## Identification of a crystal with a given effective electron mass among crystals that contain selenium

Among 12 crystals that contain selenium, one is sought whose effective electron mass equals 0.206 mₑ to within 0.007 mₑ. Candidates are calculated in turn with PBEsol, using VASP 6.6.1.

For each of the candidates, the band gap is already known from previous calculations and is shown below.

```
candidate    structure  band gap (eV)
GeSnSe3S            P1            1.3
Be4Te3Se         P-4m2            1.7
MgCd3Te2Se2       P3m1            0.5
Ca2CdSe2F2       P-4m2            2.0
Sn4Se5S3            P1            1.2
Hg2PbTe2Se        Imm2            0.3
Be3Cd3SeS5        P3m1            1.6
Mg2HgTe2Se        Imm2            0.9
CsMgAgSe2        P-4m2            0.4
InAg2BSe4          I-4            0.5
Zn2HgSe2S         Imm2            0.4
Mg5SeS4             Cm            2.9
```

The selection is guided by a trend found earlier for crystals that contain selenium: those with a larger band gap tend to have a larger effective electron mass.

1. The search begins with Be3Cd3SeS5. Its effective electron mass is calculated to be 0.225 mₑ.
2. As the result exceeds the target, the next candidate should have a smaller band gap. GeSnSe3S, with 1.3 eV, gives 0.218 mₑ.
3. The last two results, joined by a straight line, suggest a band gap of about 0.8 eV. Among the candidates not yet calculated, Mg2HgTe2Se (0.9 eV) is closest. It gives 0.109 mₑ.
4. Drawing a straight line through the last two points, one expects the target at a band gap of roughly 1.3 eV. Sn4Se5S3, with 1.2 eV, lies nearest to this and yields 0.202 mₑ.

This value agrees with the target of 0.206 mₑ within the tolerance, so this crystal is the one sought.